Here we want to know what pressure brings the mean nearest-neighbour distance of Si5Sn2C (Cmm2) to 2.1837 Å, within a tolerance of 0.0020 Å. Each step is a calculation with PBEsol using GPAW. Keep in mind that runs can only be done at the following settings: 0, 1, 2, 3 and 4 GPa.

At 1 GPa, the first run comes out at 2.1912 Å. So far the value is too high. Since pressure usually brings the atoms closer together, the next setting should lie on the side this points to, so we try 2 GPa. It gives 2.1827 Å. We are now within the tolerance, which ends the search after two runs.